## Crystals of space group Cmmm that contain rhodium: screening by bulk modulus

Calculations with PET-OMat-S in UPET are used to identify, among 14 crystals of space group Cmmm that contain rhodium, a crystal with a bulk modulus of 152.27 GPa, within 2.00 GPa. Candidates are taken one at a time. The candidates and their formation energies, taken from earlier calculations, are as follows.

```
candidate	formation energy (eV/atom)
Al6CoRh5	-0.995
Cu3Rh	0.032
YRhRu2Si2	-0.777
Ti2Al2CoNiRh2	-0.705
YRh2ReSi2	-0.727
CuAg2Rh	0.198
Al6Co2Cu3Rh	-0.474
Al6NiRh2Ru3	-0.816
Al6CuPt3Rh2	-0.878
Al3Rh5	-0.743
Al8Ni5Cu2Rh	-0.593
Co2PtRh	-0.012
Al6CoRh2Ru3	-0.789
Al8CoNiRh2Ru4	-0.763
```

Earlier results for crystals of space group Cmmm that contain rhodium show that a higher formation energy mostly goes with a lower bulk modulus. This tendency guided the choice of candidates.

Starting with Al6NiRh2Ru3, the calculated value is 184.24 GPa. The result lies above the target, so Al6Co2Cu3Rh, whose formation energy is higher at -0.474 eV/atom, is calculated next. It yields 145.61 GPa. A linear estimate based on the two most recent results suggests a formation energy near -0.533 eV/atom. Calculated next is Al8Ni5Cu2Rh, the nearest remaining at -0.593 eV/atom, giving 151.15 GPa. As the result lies within the tolerance, the search ended with this crystal.